This section searches 12 films with (11-20) faces for a surface energy of 0.9 J/m² ± 0.1 J/m². Calculations use PET-OMAD-S in UPET 0.3.1, one candidate at a time.

Earlier calculations give the following mean nearest-neighbour distance for each candidate.

\begin{tabular}{lrrr}
\hline
candidate & crystal structure & film & mean nearest-neighbour distance (Å) \\
\hline
LuCuIN(11-20) & P3m1 & 7.4 Å & 2.1101 \\
CaMg2Bi2(11-20) & P-3m1 & 9.6 Å & 2.9470 \\
V2SiC(11-20) & R-3m & 5.7 Å & 2.0857 \\
SiGe2C(11-20) & R3m & 8.8 Å & 2.0208 \\
Na3LiS4(11-20) & P-6m2 & 4.3 Å & 2.3736 \\
ZrSiC2(11-20) & P3m1 & 6.6 Å & 1.9427 \\
CaPbS2(11-20) & R-3m & 8.1 Å & 2.7194 \\
MgCdS2(11-20) & P3m1 & 4.0 Å & 2.3972 \\
LiCuBrCl(11-20) & P3m1 & 11.6 Å & 2.3081 \\
Ti4CN3(11-20) & R-3m & 6.0 Å & 1.9871 \\
Cd5SeS4(11-20) & R3m & 6.2 Å & 2.4822 \\
AlBAs2(11-20) & R3m & 5.5 Å & 2.0840 \\
\hline
\end{tabular}

For films with (11-20) faces, earlier results indicate that the surface energy is mostly lower where the mean nearest-neighbour distance is larger. Candidates are selected accordingly.

The first candidate is MgCdS2(11-20). Its surface energy is 0.4 J/m².

Below target. A candidate with a smaller mean nearest-neighbour distance is taken: LiCuBrCl(11-20), mean nearest-neighbour distance = 2.3081 Å, giving 0.0 J/m².

The result for LiCuBrCl(11-20) moved away from the target, contrary to the rule of thumb. Mean nearest-neighbour distance is therefore not the only factor. Since the value is below the target, SiGe2C(11-20) is chosen for its smaller mean nearest-neighbour distance (2.0208 Å). Result: 0.9 J/m².

The crystal sought has been found, after three runs.